Which of 12 crystals of the CsCl type comes to an elastic constant C12 of 87.1 GPa, within 5.0 GPa, was determined through successive SevenNet-0 calculations in SevenNet, one candidate per run.

For each candidate, the formation energy had already been calculated. These values are as follows.

| candidate | formation energy (eV/atom) |
|---|---|
| AlFe | -0.37 |
| AlRh | -1.11 |
| NaAg | -0.01 |
| ZrRu | -0.62 |
| ThGd | 0.12 |
| FePd | -0.01 |
| AlIr | -0.95 |
| ZnAg | -0.05 |
| AlCu | -0.19 |
| AlCo | -0.64 |
| AlRu | -0.69 |
| TiMo | -0.37 |

For crystals of the CsCl type, earlier calculations indicate that the elastic constant C12 is mostly lower where the formation energy is higher. The search made use of this. A calculation for NaAg, the first candidate, yields 25.6 GPa. Since the value falls short of the target, the next candidate is AlFe, whose formation energy is lower at -0.37 eV/atom. Its result is 157.8 GPa. From the last two results, a linear estimate points to a formation energy of about -0.18 eV/atom. Among the crystals not yet calculated, AlCu lies nearest, at -0.19 eV/atom, and gives 109.8 GPa. The straight line connecting the two most recent results reaches the target at a formation energy of about -0.10 eV/atom, so ZnAg, with -0.05 eV/atom, is calculated next. It gives 90.0 GPa. Its result meets the target of 87.1 GPa within the tolerance, which identifies it as the crystal sought.